# Setting the band gap of SnS2 (CdI2 type) by means of shear strain between [11-20] and [1-100]

The task is to find the shear strain between [11-20] and [1-100] at which the band gap of SnS2 (CdI2 type) reaches 1.56 eV, within 0.02 eV. Calculations with r2SCAN+D3(BJ) in VASP answer this. Calculations are available only at 0, +1.5, +3 and +4.5 %.

The search starts at 0 %. The result is 1.76 eV. The first run used an extreme setting. Its value was too high. Only settings on one side remain. The next run uses +3 %. It gives 1.61 eV. The last two runs define a straight line. It meets the target at about +4.0 %. The next run is at +4.5 %, the nearest available setting, and gives 1.53 eV. Between +3 % and +4.5 % there is no further setting. Their results enclose the target of 1.56 eV. Neither lies within the tolerance. +4.5 % is closest, with 1.53 eV. The target would be reached at about +3.9 % on a straight line.